# Which share of In replaced by Ga brings In2AsP (P3m1) to the wanted lattice parameter a?

We calculate the lattice parameter a of In2AsP (P3m1) with r2SCAN in the unnamed code at several values of the share of In replaced by Ga, and stop when it reaches 3.96 Å within 0.02 Å. We restrict the search to 0, 16.7, 66.7, 83.3 and 100 %, since the setup allows runs at these settings only.

We begin with a run at 66.7 %, which gives 4.02 Å.

We are above the target, but one result cannot show the direction. A second run at 100 % gives 3.92 Å.

A linear estimate from the last two runs puts the target near 87 %. We run the nearest available setting, 83.3 %, and get 3.97 Å.

The value is close enough to 3.96 Å, so no further runs follow.